In this example we want to find the biaxial strain in the (0001) plane at which the volume per atom of Co3Cu (P-6m2) comes to 10.71 Å³, within 0.02 Å³. We answer this with calculations using PBEsol in GPAW. Only -1.6, -0.8, 0, +0.8 and +1.6 % are available as settings for the runs, and any answer must be chosen from among them.

The first run is made at +0.8 % and gives a value of 10.82 Å³. With a value that is too high, we can use what physics tells us to pick the next setting. In this case stretching a crystal usually gives it more volume, which points toward 0 %, and that setting gives 10.70 Å³. That result is close enough to the target, 10.71 Å³, and the search ends after two runs. By interpolating between our results, we find that exactly 10.71 Å³ corresponds to about +0.067 %.